Task: find the biaxial strain in the (0001) plane at which the minimum direct gap of Al5GaAs3P3 (P3m1) reaches 1.366 eV, within 0.030 eV. Each trial is a PBEsol calculation in the unnamed code. Keep in mind that calculations are possible at -2, -1, 0, +1 and +2 % only.

A first calculation at 0 % yields 1.484 eV.

The value is too high. One run alone does not tell the direction, so we try +1 % next and get 1.375 eV. The target of 1.366 eV is now met within the tolerance, and the search is complete.